The question is which pressure brings the band gap of KBr (rock salt) to 4.57 eV, within 0.03 eV. It is answered with PBEsol in Quantum ESPRESSO. Values are available at 0, 1.5, 3 and 6 GPa. Other settings have no entries.

The search begins at 0 GPa, with a result of 4.36 eV. The first result, from an end setting, was too low. Settings on one side are all that is left. We try 3 GPa next. The result is 4.74 eV. A linear estimate places the target at about 1.7 GPa. So the next run is at 1.5 GPa, which gives 4.57 eV. This is close enough to 4.57 eV. The search is complete.